This entry searches 14 crystals of space group Immm for one with a density of 11.9 g/cm³, allowing 0.2 g/cm³. I calculate candidates in turn with r2SCAN, using VASP 6.6.1.

For all candidates the mean atomic mass is known in advance:

```
candidate,mean atomic mass (u)
Ta3NbAl4O16,41.65
Al2Os,81.40
Zr3V2N5,44.56
Ba2PdO3,71.51
ScIn2N3,52.77
Al3GaTe3Se,76.55
Y2AlN3,41.14
CrGe2S3,48.91
CrGe2Se3,72.36
HfSi2GeO8,36.27
NiCuAu2Sn2,125.60
La2TaN3O,73.83
Sc2AlN3,26.49
HfTi2SiO8,35.86
```

For crystals of space group Immm, those whose mean atomic mass is higher have mostly had a density that is higher as well, according to earlier results. That guides which candidate comes next.

I start with Al3GaTe3Se, which gives 5.3 g/cm³. The value falls short, so I move to NiCuAu2Sn2, where the mean atomic mass is higher (125.60 u). It gives 11.8 g/cm³. The search is complete after two runs, since this crystal is the one that was looked for.